# Screening crystals of space group Amm2 for a specified mean nearest-neighbour distance

Find, among 11 crystals of space group Amm2, one with a mean nearest-neighbour distance of 1.9725 Å within 0.0300 Å. Each candidate is calculated in turn with PBEsol in Quantum ESPRESSO. The table below lists the mean atomic mass of each candidate, known in advance.

| candidate | mean atomic mass (u) |
|---|---|
| Ni5PdGe3 | 68.6 |
| GePbH8 | 28.8 |
| SrFeCuO3 | 42.5 |
| Ti2TlSbO6 | 51.8 |
| Ni2Pd4Ge3 | 84.6 |
| Ta2VCN2 | 75.5 |
| HfTi3N2 | 58.4 |
| ScBP2 | 29.4 |
| ZrHfSi2O8 | 37.8 |
| ZnGeO3 | 37.2 |
| Cu2AgSn | 88.4 |

Earlier results for crystals of space group Amm2 show mean atomic mass and mean nearest-neighbour distance mostly rising together: a higher mean atomic mass, a larger mean nearest-neighbour distance. The next candidate is chosen accordingly.

The first candidate is GePbH8, with a mean nearest-neighbour distance of 1.1062 Å. Since the value is too low, Ta2VCN2 follows, its mean atomic mass being higher at 75.5 u. It yields 1.9951 Å. This crystal meets the tolerance and ends the search.